Question: which of these 15 crystals of four elements reaches an elastic constant C44 of 66.09 GPa, within 4.00 GPa? I answer it by calculating candidates one by one with LDA in the unnamed code.

For each candidate I already know the formation energy from earlier calculations:

```
candidate,formation energy (eV/atom)
Cs2TaNbO6 (P4/mmm),-2.72
Cd6TeSe3S2 (P3m1),-0.54
Ca2TiRuO6 (P4/mmm),-2.79
Mg2ZnCdO4 (P3m1),-2.15
ZrHfAs3Se (P4mm),-0.99
Y2ScInN4 (R-3m),-1.56
LaNbSi2O8 (I-4m2),-3.14
CaSn2PbO6 (P4/mmm),-2.03
CaCoNiSn2 (I-4m2),-0.32
Cs2TiI5Br (I4mm),-1.56
AlGaIn2O6 (P-6m2),-2.32
ScAl2BiO6 (P4/mmm),-2.81
Sc2CdSnO6 (P-6m2),-2.51
Zn6TeSe3S2 (P3m1),-0.66
AlGa4In3P8 (R3m),-0.33
```

Earlier results for crystals of four elements show that those with a higher formation energy mostly have a lower elastic constant C44. I use this to choose the next candidate. First I calculate AlGaIn2O6: 108.25 GPa. The result is above the target. Next I try Y2ScInN4, whose formation energy is higher (-1.56 eV/atom), and obtain 100.47 GPa. Too high. I move to a higher formation energy and choose Cd6TeSe3S2 (-0.54 eV/atom), which gives 13.46 GPa. The straight line through the last two results crosses the target at a formation energy of about -1.16 eV/atom. I therefore calculate ZrHfAs3Se (-0.99 eV/atom), which gives 68.16 GPa. This crystal is the answer, and I need no further candidates.